The search covers 11 crystals that contain bismuth and seeks a minimum direct gap of 0.978 eV, within 0.060 eV. The minimum direct gap of each candidate is calculated separately with optB88-vdW in CP2K. For each candidate, the formation energy is known from earlier calculations and is given below.

```
candidate,formation energy (eV/atom)
Al6BiSb5 (P-4m2),-0.240
SnBiSbTe4 (R3m),-0.226
KBiS2 (R-3m),-1.012
BiSbBr6 (R3),-0.980
AuBiCl4 (C2/m),-0.755
Ge2Bi2Te5 (Cm),-0.126
GeBi2Te4 (R3m),-0.204
BiSbTe2Se (R3m),-0.239
RbBiS2 (R-3m),-0.994
Bi2Te2Se (R-3m),-0.338
Ge2BiAsTe5 (P3m1),-0.123
```

For crystals that contain bismuth, earlier results indicate that the formation energy and the minimum direct gap mostly move in opposite directions: a higher formation energy tends to accompany a smaller value of minimum direct gap. The choice of candidates follows this.

The first candidate is Ge2BiAsTe5, with a minimum direct gap of 0.344 eV. The result lies below the target. The search therefore moves to Bi2Te2Se, whose formation energy is lower at -0.338 eV/atom, and obtains 0.198 eV. The calculation for Bi2Te2Se did not bring the result closer to the target, which shows that factors other than the formation energy play a part. The search goes on. To raise the value, the next candidate is AuBiCl4, with a lower formation energy of -0.755 eV/atom. Its result is 0.946 eV. The crystal therefore meets the requirement, and no further candidate is examined.